Goal: find the pressure at which the lattice parameter a of BaMoO3 (cubic perovskite) reaches 4.03 Å, within 0.01 Å. We run PBE calculations in the unnamed plane-wave code. The only settings we can calculate are 0, 5, 10, 15 and 20 GPa.

Starting point 0 GPa. Result: 4.06 Å. The value so far is too high. Since pressure usually shortens the lattice parameters, the next run moves to 10 GPa, which gives 3.99 Å.

From the last two runs a straight line gives roughly 4.3 GPa. We take 5 GPa as the nearest setting. Result: 4.02 Å. This meets the target of 4.03 Å, so no further runs are needed.